For AlP (zinc blende), we search for the pressure that brings the lattice parameter a to 5.465 Å, accepting any result within 0.003 Å. All runs use PBE in VASP 6.6.1. Runs are available at 0, 1, 2 and 3 GPa and at no other settings.

At 0 GPa, the starting point, the calculation yields 5.506 Å. The value obtained so far is too high. Since pressure usually shortens the lattice parameters, the next run uses 1 GPa, which gives 5.484 Å. Fitting a straight line through the last two runs, we expect the target near 1.9 GPa. The closest setting available is 2 GPa, and there the result is 5.463 Å. With this result inside the tolerance, we stop after three runs.